# Finding a crystal with a set formation energy among crystals of space group P1

The task is to find, among 9 crystals of space group P1, a crystal whose formation energy is -0.4068 eV/atom to within 0.0600 eV/atom. Each candidate is calculated separately using SIESTA with PBEsol+D3.

Here are the known values of the mean nearest-neighbour distance for the candidates, taken from earlier calculations.

| candidate | mean nearest-neighbour distance (Å) |
|---|---|
| Ga6AsP4N | 2.1944 |
| La2B4BrClO8 | 1.6719 |
| MgZn2CdO4 | 1.9726 |
| Ga6Sb2AsP3 | 2.4095 |
| GaAg2BTe3Se | 2.3390 |
| AlIn4SbAs3P | 2.5288 |
| Al2In4SbAs3P2 | 2.4868 |
| Ga6Sb2As3P | 2.4476 |
| GaAg2BTeSe3 | 2.2799 |

I used a trend from earlier results for crystals of space group P1. Those with a larger mean nearest-neighbour distance mostly also have a higher formation energy.

I started with MgZn2CdO4. Its formation energy comes out as -1.7653 eV/atom. The value is too low. So the next pick is GaAg2BTe3Se, whose mean nearest-neighbour distance is larger, at 2.3390 Å. It gives -0.0317 eV/atom. Drawing a straight line through the two latest results suggests a mean nearest-neighbour distance of roughly 2.2597 Å. The closest remaining crystal is GaAg2BTeSe3, at 2.2799 Å, which yields -0.1738 eV/atom. From a linear estimate over the last two runs, the mean nearest-neighbour distance should be about 2.1830 Å. The closest remaining candidate is Ga6AsP4N at 2.1944 Å, which gives -0.3676 eV/atom. This crystal meets the target of -0.4068 eV/atom, and I stopped the search here.